We want to find the strain along [001] under uniaxial stress that brings the density of PbTiO3 (P4mm) to 8.10 g/cm³, within 0.01 g/cm³. The density is calculated with PBEsol, using Quantum ESPRESSO 7.5. Runs are possible at -1.5, -0.75, 0, +0.75 and +1.5 % and at no other setting.

Starting at −0.75 %, the calculation gives 8.07 g/cm³.

With the result too low, the choice of the next setting follows from the fact that stretching a crystal usually lowers its density. Running −1.5 % gives 8.10 g/cm³. The value falls within the tolerance of the target, which completes the search in two runs.